### Searching crystals that contain silver for a chosen elastic constant C11

Which of 10 crystals that contain silver has an elastic constant C11 of 282.40 GPa, within 9.00 GPa? The elastic constant C11 is calculated with PBE in the unnamed code, one candidate at a time.

For each candidate, the volume per atom comes from earlier calculations. They are listed below.

\begin{tabular}{lrr}
\hline
candidate & structure & volume per atom (Å³) \\
\hline
AgNbO3 & Fd-3m & 14.543 \\
ZnCd2Ag & Heusler & 19.077 \\
AgAu7 & Fm-3m & 17.928 \\
LiAgO & I4/mmm & 13.685 \\
InAg3O2 & R-3m & 20.057 \\
Ag4SO & P-43m & 22.241 \\
AgPO3 & Fd-3m & 10.023 \\
ZnCu2Ag & Heusler & 14.068 \\
LaTi2AgO6 & P4/mmm & 11.972 \\
AlCuAg & I4mm & 14.790 \\
\hline
\end{tabular}

Among crystals that contain silver, a larger volume per atom usually goes with a lower elastic constant C11. The search uses this as a guide.

Starting with LiAgO, we get 103.51 GPa.

The result is too low. The next pick is AgPO3, with a smaller volume per atom of 10.023 Å³. It returns 286.87 GPa.

This crystal matches 282.40 GPa closely enough. The search is over.